I searched 13 crystals of two elements for one with a maximum zone-centre phonon frequency without LO shift of 652.3 cm⁻¹, allowing 20.0 cm⁻¹ either way. The maximum zone-centre phonon frequency without LO shift of each candidate came from a separate LDA calculation in the unnamed plane-wave code.

Previous calculations provide the mean nearest-neighbour distance of all candidates, as follows:

```
candidate    structure  mean nearest-neighbour distance (Å)
Sc4C3             R-3m                               2.1594
AlNi         CsCl type                               2.4525
InSe               R3m                               2.6206
Mg3Al4            C2/m                               2.9038
Al3In            P-6m2                               2.8410
AlFe7           I4/mmm                               2.3735
AlAs       zinc blende                               2.4375
NiPt2         fluorite                               2.4365
MoN           P6_3/mmc                               2.1340
InTe         rock salt                               3.0490
Si7Ge3              Cm                               2.3482
ZrO2          P4_2/nmc                               2.0700
AlN          NiAs type                               2.0207
```

Earlier results for crystals of two elements show that those with a larger mean nearest-neighbour distance mostly have a lower maximum zone-centre phonon frequency without LO shift. That gives a sensible way to choose which candidate to try.

The search begins with AlNi. Its maximum zone-centre phonon frequency without LO shift is 308.1 cm⁻¹. The result is below the target. I therefore moved to a crystal with a smaller mean nearest-neighbour distance, namely ZrO2 (2.0700 Å), which gives 660.9 cm⁻¹. That is close enough to 652.3 cm⁻¹, so the search stops with this crystal.